Which of 13 crystals of three elements reaches a band gap of 2.28 eV, within 0.30 eV? Each candidate is calculated in turn with r2SCAN in GPAW 26.7.0.

The table below lists the formation energy of every candidate, taken from earlier calculations.

```
candidate  structure  formation energy (eV/atom)
CrHO2         Pmn2_1                       −1.91
HfWC2           Pmm2                       −0.12
Ti2AlN      P6_3/mmc                       −1.28
PbZrO3          Pbam                       −2.72
NaBF4           Cmcm                       −3.16
Cs3BiBr6       Fm-3m                       −1.67
Al2CuRh       P4/mmm                       −0.69
GaInSb2         R-3m                        0.01
WTeO6           P4mm                       −1.62
Ti2N2O        Cmc2_1                       −2.01
TiSi2O6           C2                       −3.00
ZnReN2      P6_3/mmc                        0.08
NaHF2           R-3m                       −2.37
```

Since earlier results for crystals of three elements mostly pair a higher formation energy with a smaller band gap, the search is steered accordingly. The calculation for NaBF4, taken first, yields 9.07 eV. Since the result lies above the target, the next candidate should have a higher formation energy. The choice is Al2CuRh (−0.69 eV/atom), giving 0.00 eV. Drawn through the last two results, a straight line meets the target at a formation energy of about −1.31 eV/atom. Nearest among those left is Ti2AlN, at −1.28 eV/atom. It yields 0.00 eV. Since the result is too low, Ti2N2O is taken next, with its lower formation energy of −2.01 eV/atom. It gives 2.44 eV. This crystal matches the target, and the search ends here.